Lattice parameter a of CdSnO2 (P4/nmm) as a function of pressure

Runs in VASP with PBEsol are used to find the pressure at which the lattice parameter a of CdSnO2 (P4/nmm) comes to 4.0129 Å, to within 0.0050 Å. Calculations are limited to 0, 1.5, 3, 4.5 and 6 GPa.

At 3 GPa, the first calculation gives 4.0592 Å. So far the result is too high. It is known that pressure usually shortens the lattice parameters. The search therefore moves to 6 GPa, which gives 4.0136 Å. That is within the tolerance, so the search ends here.